In this example we had 11 films with (10-10) faces and wanted to find one with an electron affinity of 3.188 eV, within 0.100 eV. We calculated the electron affinity with PBEsol in Quantum ESPRESSO 7.5, one candidate at a time. For each candidate, the band gap was available from earlier calculations, and we gathered these values into the table below.

| candidate | crystal structure | film | band gap (eV) |
|---|---|---|---|
| Zn2SeS(10-10) | P6_3mc | 10.1 Å | 1.59 |
| K2GeF6(10-10) | P-3m1 | 14.6 Å | 5.97 |
| Al2BN3(10-10) | – | 8 Å, B at the surface | 3.30 |
| Mg4CdO5(10-10) | – | 14 Å, Cd at the surface | 1.51 |
| ZnSe(10-10) | – | 14 Å, Se at the surface | 1.60 |
| Li2ZrF6(10-10) | P-31m | 12.9 Å | 6.78 |
| CdPb2SeS2(10-10) | P-3m1 | 14.2 Å | 0.78 |
| HgS(10-10) | wurtzite | 10.8 Å | 0.41 |
| CdTe(10-10) | wurtzite | 7.9 Å | 1.38 |
| ZnS(10-10) | wurtzite | 13.1 Å | 2.23 |
| AlInCu2O4(10-10) | P-3m1 | 13.3 Å | 0.42 |

Among films with (10-10) faces, a larger band gap had mostly gone together with a smaller electron affinity in earlier results. This pattern helped us decide which candidate to try.

The first candidate was HgS(10-10), and its electron affinity came out as 5.078 eV.

Too high. We moved to a crystal with a larger band gap and chose Al2BN3(10-10), at 3.30 eV. Its result was 3.207 eV.

Since this matched the target of 3.188 eV closely enough, we had found the crystal we wanted.